Matching a set volume per atom: survey of crystals that contain lanthanum

This memo sets out a search among 11 crystals that contain lanthanum for a volume per atom of 9.973 Å³ within 0.500 Å³, calculating one candidate at a time with SevenNet-l3i5 in SevenNet 0.13.0.

The mean atomic mass of each candidate is already known and is listed below.

| candidate | structure | mean atomic mass (u) |
|---|---|---|
| LaYAl2O6 | P4/mmm | 38 |
| LaTaSi2O8 | I-4m2 | 42 |
| LaAgO2 | R-3m | 70 |
| BaLaPd4As4 | C2/m | 100 |
| LaTiAl2O6 | P4/mmm | 34 |
| LaPO4 | I4_1/amd | 39 |
| LaCuO2 | R-3m | 59 |
| La2CCl | R-3m | 81 |
| LaZn | CsCl type | 102 |
| LaTaS2O2 | R-3m | 69 |
| LaLuZr2O7 | Imma | 55 |

Among crystals that contain lanthanum, a higher mean atomic mass has generally gone with a larger volume per atom in earlier results, and the search is steered accordingly.

The first calculation, for LaTaSi2O8, yields 12.035 Å³. Since the value is too high, the search moves to a lower mean atomic mass and takes LaTiAl2O6 (34 u), which yields 10.184 Å³. That identifies the crystal sought. The search is complete after two runs.